Locating a given band gap among crystals of space group R3m that contain phosphorus

Among 11 crystals of space group R3m that contain phosphorus, a crystal with a band gap of 1.251 eV, to within 0.050 eV, was sought. Candidates were calculated one after another with LDA, using the unnamed plane-wave code.

The table below gives the formation energy of every candidate, as known from previous calculations.

\begin{tabular}{lr}
\hline
candidate & formation energy (eV/atom) \\
\hline
Al5As3P2 & -0.5194 \\
Al5As2P3 & -0.5461 \\
Al2Ga2As3P & -0.4110 \\
Ga3InSbP3 & -0.2288 \\
Ga5As3P2 & -0.3499 \\
AlIn3P2N2 & -0.1878 \\
Ti2AlPt2P & -0.9262 \\
AlGa4In3P8 & -0.3260 \\
Ga5AsP2N2 & -0.2460 \\
Al2InBP4 & -0.2088 \\
In2AsP & -0.1983 \\
\hline
\end{tabular}

In earlier results for crystals of space group R3m that contain phosphorus, crystals whose formation energy was higher mostly had a smaller band gap. Candidates were chosen with this in mind. The first calculation, for AlGa4In3P8, yielded 0.953 eV. As the value fell short of the target, the next candidate was Al2Ga2As3P, whose formation energy was lower at −0.4110 eV/atom. The result was 1.146 eV. A straight line through the last two results put the target at a formation energy of about −0.4572 eV/atom. Of the candidates left, Al5As3P2 came nearest, at −0.5194 eV/atom, and it gave 1.236 eV. With this result the search was complete, as the crystal met the target.